Of 13 sheets that contain chlorine, one is sought whose electron affinity comes to 5.9 eV, within 0.1 eV. Each candidate is calculated in turn with LDA in GPAW. The geometries used here had been relaxed with PBE+D3(BJ).

Earlier calculations give the band gap of each candidate:

| candidate | form | band gap (eV) |
|---|---|---|
| MgCl2 | 4 layers | 5.3 |
| MgCdCl4 | 3 layers | 3.8 |
| TiCdCl6 | 2 layers | 1.9 |
| YCl3 | single layer | 4.7 |
| BiClO | 2 layers | 2.5 |
| ZrTiN2Cl2 | single layer | 1.1 |
| LiGaCl4 | 3 layers | 3.0 |
| TiNiCl6 | single layer | 1.0 |
| CdHgCl4 | single layer | 2.7 |
| ZnCd2Cl6 | single layer | 3.9 |
| AlGaCl6 | single layer | 3.7 |
| InAgCl4 | 2 layers | 1.7 |
| MgZnCl4 | 4 layers | 4.1 |

The search is guided by a trend seen in earlier results for sheets that contain chlorine: where the band gap is larger, the electron affinity is mostly smaller.

Starting with ZnCd2Cl6, the result is 4.2 eV.

Too low, so the search moves to a smaller band gap. The choice is InAgCl4, with 1.7 eV, which gives 5.1 eV.

Since the value lies below the target, TiNiCl6 is chosen next for its smaller band gap of 1.0 eV. It yields 6.0 eV.

This is the crystal that was looked for, and the search stops here.